# Finding the biaxial strain in the (0001) plane at which MgPb2SeS2 (P-3m1) has the required mean nearest-neighbour distance

This section looks for the biaxial strain in the (0001) plane at which the mean nearest-neighbour distance of MgPb2SeS2 (P-3m1) is 2.8933 Å, within 0.0020 Å. All runs use SevenNet-l3i5 in SevenNet. The accessible settings are limited to 0, +1, +2 and +3 %, and no intermediate values can be run.

The first run, at 0 %, gives 2.8719 Å. So far the result is too low, and stretching a crystal usually moves its atoms apart. This points to +1 % as the next setting, which yields 2.8826 Å. Next, a linear estimate through the last two runs gives about +2.0 %, so the run is made at +2 %, the nearest available. It gives 2.8934 Å. This meets the target of 2.8933 Å within the tolerance, and no further runs are needed after three runs.